### Mo2N (R-3m): mean nearest-neighbour distance as controlled by thickness of a film with (10-11) faces

Using PET-OMat-S in UPET, the thickness of a film with (10-11) faces was adjusted from run to run to bring the mean nearest-neighbour distance of Mo2N (R-3m) to 2.109 Å, within 0.003 Å. The available settings are limited to 4.9, 7.3, 9.8 and 12.2 Å.

The first run, at 7.3 Å, gives 2.084 Å. The result is under the target, but one run alone gives no direction. At 9.8 Å, the value is 2.098 Å. The change was in the right sense but insufficient, so 12.2 Å is tried, with a result of 2.109 Å. This is within the tolerance of the target, so the search ends here.